The question is which of 15 crystals that contain sodium has a mean nearest-neighbour distance of 2.83 Å, within 0.03 Å. I calculate the mean nearest-neighbour distance with PBEsol in VASP, one candidate at a time. Here is the known mean atomic mass of every candidate.

```
candidate      structure  mean atomic mass (u)
BaNaZr2O6         P4/mmm                    44
Na2Al3AgO6          C2/m                    28
NaAlO2          P6_3/mmc                    20
K2NaN9              C2/m                    19
Na3Ag2F5            R-3m                    38
Na5YSe2S2           P2_1                    43
NaLiLa2Ti4O12     I4/mmm                    35
Na2IN              P-6m2                    47
NaBrF6               R-3                    27
Na2MgGeO4           C2/m                    26
NaTi2O4           spinel                    26
NaTiS2              R-3m                    34
NaMoO3F           P2_1/m                    31
K2Na2I2O          I4/mmm                    56
NaAgSe            P4/nmm                    70
```

The choice follows a trend from earlier results for crystals that contain sodium: a higher mean atomic mass mostly comes with a larger mean nearest-neighbour distance.

First comes Na5YSe2S2. Its mean nearest-neighbour distance is 2.74 Å. The value is too low. Next is BaNaZr2O6, with a higher mean atomic mass of 44 u, and it gives 2.25 Å. The value for BaNaZr2O6 moves away from the target, which shows that the mean atomic mass is not the whole story. Since the result lies below the target, I pick NaAgSe, whose mean atomic mass is higher at 70 u. It gives 2.83 Å. It falls within the tolerance, so this crystal is the one, found after three runs.